The aim is to find, among 16 films that contain tungsten, one with a density of states near the Fermi level of 1.17 states/eV per atom (tolerance 0.03 states/eV per atom). Each candidate is calculated in turn with r2SCAN in VASP.

Below are the mean nearest-neighbour distances of the candidates, as found in earlier calculations.

```
candidate       crystal structure    film  mean nearest-neighbour distance (Å)
NbW(010)                     Cmmm   4.5 Å                                2.670
TiW(100)                     Cmmm   9.4 Å                                2.668
WMo(001)                     Imma   8.9 Å                                2.668
W6C5(110)                    C2/m  13.1 Å                                2.070
WSiC2(11-20)                  R3m   4.6 Å                                1.866
TaW3Si8(001)                 C2/m   4.0 Å                                2.511
CoWP(001)                    Pnma  10.0 Å                                2.240
WMoC(100)                  Pca2_1  12.1 Å                                2.081
Ir3W(0001)               P6_3/mmc   8.8 Å                                2.635
TaWSi(010)                   Ima2   6.0 Å                                2.504
NbW3(010)                    Cmmm   4.5 Å                                2.595
NbWSi2Ge2(100)               C2/m  12.2 Å                                2.601
WMoN(100)                   I-4m2   6.3 Å                                2.090
Ti2NbWO8(001)                Immm  10.2 Å                                1.920
WMo5(100)                    C2/m  11.5 Å                                2.620
TaW2Mo2(100)                 C2/m  12.9 Å                                2.660
```

The choice is guided by earlier results for films that contain tungsten: where the mean nearest-neighbour distance is larger, the density of states near the Fermi level is mostly higher.

For Ir3W(0001), the first candidate, the result is 0.70 states/eV per atom. Since the value is too low, we pick NbW(010) with its larger mean nearest-neighbour distance (2.670 Å) and obtain 1.15 states/eV per atom. The target, 1.17 states/eV per atom, is met within tolerance, so the search ends with this crystal after two runs.